## Determination of the biaxial strain in the (100) plane at which WMoSe2S2 (Cm) attains a specified band gap

This entry determines, by calculations with LDA in SIESTA 5.4.2, the biaxial strain in the (100) plane that brings the band gap of WMoSe2S2 (Cm) to 0.686 eV within 0.010 eV. Structural relaxation had been carried out earlier with r2SCAN+D3(BJ). Calculations are available at the following settings only: -1.5, -0.75, 0, +0.75 and +1.5 %.

The first calculation, at 0 %, yields 0.875 eV.

This is too high, and a single run cannot show which way to move, so a second run is made at −0.75 %. It gives 0.912 eV.

The previous step led away from the target. Reversing direction, a run at +1.5 % yields 0.689 eV.

That result lies within the tolerance, and the search is complete.